## Adjusting strain along [010] under uniaxial stress to set the transverse strain of ZrS3 (P2_1/m)

For ZrS3 (P2_1/m), the strain along [010] under uniaxial stress giving a transverse strain of -0.37 %, within 0.08 %, was sought. The runs used rVV10 in the unnamed code. Runs were available for -3, -1.5, +1.5 and +3 %, and only for these.

The run at +3 % came first and yielded -0.81 %. It is known that a crystal that is stretched in one direction usually shrinks across it. With the value too low, -1.5 % was chosen next and gave 0.38 %.

From the last two runs, a linear estimate placed the target near +1.3 %. Since +1.5 % was the closest available setting, it was used, giving -0.40 %. The search ended here, since the result was within the tolerance.